The question considered here is the pressure at which ScInN2 (R-3m) attains a birefringence of -0.078, with a tolerance of 0.001. Calculations with PBE, carried out in the unnamed code, are used to answer it. Calculations are available only at 0, 2, 4, 6 and 8 GPa.

At 4 GPa, the starting point, the calculation gives -0.074. Since the result exceeds the target and the direction of the dependence is not yet known, a further run follows at 6 GPa. The result there is -0.078. This is within the tolerance of the target, and the search ends here.